Using VASP 6.6.1 with PBE, the maximum zone-centre phonon frequency without LO shift was computed candidate by candidate to find which of 10 crystals that contain molybdenum comes to 317.6 cm⁻¹ within 20.0 cm⁻¹. Already available for all candidates is the mean atomic mass, as listed here.

| candidate | mean atomic mass (u) |
|---|---|
| NiMo3 (Cu3Au type) | 86.6 |
| TiRe2Mo (Heusler) | 129.1 |
| TaMo (CsCl type) | 138.4 |
| NbMo2 (I4/mmm) | 94.9 |
| Cs2NaMoF6 (Fm-3m) | 49.9 |
| MoGeO4 (Cmmm) | 38.8 |
| TaMoC2 (P4/mmm) | 75.2 |
| CaMoO4 (I4_1/a) | 33.3 |
| ZrMoN2 (P-3m1) | 53.8 |
| TiTaAlMo (F-43m) | 87.9 |

Since, for crystals that contain molybdenum, a higher mean atomic mass has mostly been found together with a lower maximum zone-centre phonon frequency without LO shift, this trend served as a guide for the choice. To begin, ZrMoN2 is taken, giving a maximum zone-centre phonon frequency without LO shift of 539.8 cm⁻¹. The value lies above the target. The search therefore moves to TiTaAlMo, whose mean atomic mass of 87.9 u is higher, and obtains 318.4 cm⁻¹. Hence this crystal is the one being looked for, and no further candidates need to be examined.